The task is to find the biaxial strain in the (11-20) plane that brings the in-plane stress of Ti6ZnSn (P-6m2) to -0.95 GPa, within 0.20 GPa. Each run is a calculation with PBEsol in VASP. The choice of setting is limited. A run can be made at -1, -0.5, +0.5 and +1 % only.

The search starts at +1 %, which gives 2.09 GPa. The current value is too high. We recall that more stretching needs more tensile stress. This points to +0.5 % as the next setting, and the calculation gives 1.03 GPa. A straight line through the last two runs reaches the target at about -0.43 %. The nearest available setting is -0.5 %. It gives -0.99 GPa. The target of -0.95 GPa is thus met. The search required three runs.